This memo describes a search for the share of S replaced by Te at which Cd4SeS3 (Cm) has a formation energy of -0.537 eV/atom, with a tolerance of 0.010 eV/atom. The calculations use PBEsol in ABINIT 10.8.3. Calculations are available only at the following settings: 0, 33.3, 66.7 and 100 %.

The starting point is 100 %. The result there is -0.420 eV/atom.

The opening run was placed at the end of the range and returned a value above the target. This leaves candidate settings on one side only. The run at 66.7 % follows and yields -0.469 eV/atom.

Drawing a straight line through the two most recent results gives an estimate of about 20 %. At 33.3 %, the nearest setting available, the value is -0.535 eV/atom.

The result is close enough to the target, and the search stops after three runs.